The mean nearest-neighbour distance of In7As3P4 (Cm) should come to 2.580 Å, within 0.002 Å. The question is which biaxial strain in the (001) plane achieves this. Runs with PBEsol in GPAW 26.7.0 are used to find out. Only -1.2, 0, +1.2 and +2.4 % can be used. Other settings are not available for runs.

A first calculation at 0 % gives 2.561 Å. So far the result is too low. Since stretching a crystal usually moves its atoms apart, the search moves to +1.2 %. That run gives 2.571 Å. The last two runs suggest, on a straight line, a setting of about +2.3 %. The nearest available one is +2.4 %. At +2.4 %, the value is 2.579 Å. The target is met at +2.4 %, with 2.579 Å. In all, three runs were made.

The runs above are summarized in the table below. They are listed in the sequence in which they were run.

\begin{tabular}{lr}
\hline
strain (\%) & mean nearest-neighbour distance (Å) \\
\hline
0 & 2.561 \\
1.2 & 2.571 \\
2.4 & 2.579 \\
\hline
\end{tabular}